Which of 11 crystals of 5 elements has a formation energy of -1.72 eV/atom, within 0.10 eV/atom? The formation energy is calculated with PBEsol in VASP 6.6.1, one candidate at a time.

The table lists the volume per atom of every candidate, taken from earlier calculations.

```
candidate	volume per atom (Å³)
BaNaSnBiO6 (F-43m)	14.2
Ba2SrSi6N2O12 (P3)	13.3
ZnHgSiSe2S2 (C2)	22.8
Ta3NbGe4Bi2Sb2 (I4mm)	19.3
SrCaLi4Nb4O14 (Amm2)	11.5
Ba4ZrHfTi2O12 (I4/mmm)	13.6
LuYSiGeO7 (P1)	13.2
InCdAgSiSe4 (I-4)	28.0
CaZrTiPbO6 (P4mm)	13.0
CaFePbBiO6 (F-43m)	13.2
Al2GaInSbAs3 (Pm)	25.6
```

Within crystals of 5 elements, earlier data link a larger volume per atom with a higher formation energy in most cases. This guides the choice, and the rule is not applied beyond crystals of 5 elements.

The first candidate is Al2GaInSbAs3, with a formation energy of -0.22 eV/atom.

Above target, so a smaller volume per atom is needed. Ta3NbGe4Bi2Sb2, at 19.3 Å³, gives -0.18 eV/atom.

Contrary to the rule of thumb, Ta3NbGe4Bi2Sb2 moves the result away from the target, which shows that the volume per atom is not the only factor. The search continues. The next candidate, CaZrTiPbO6, has a smaller volume per atom of 13.0 Å³ and gives -2.87 eV/atom.

Drawing a straight line through the last two results gives a volume per atom near 15.7 Å³. BaNaSnBiO6, with 14.2 Å³, is the closest left and gives -1.70 eV/atom.

With this result the crystal meets the target of -1.72 eV/atom, after four runs in all.